At which strain along [001] under uniaxial stress does the minimum direct gap of LiCl (rock salt) come to 6.181 eV, within 0.004 eV? Calculations with PBE, run in CP2K 2026.2, are used to find out. The settings open to calculation are limited to -1.6, -0.8, 0, +0.8 and +1.6 %.

Starting at −0.8 %, the result is 6.264 eV. This lies above the target. To establish the direction, a second run is carried out at 0 %, which gives 6.256 eV. This moved towards the target but fell short. A run further on, at +1.6 %, gives 6.182 eV. As this is within the tolerance around the target, the search ends.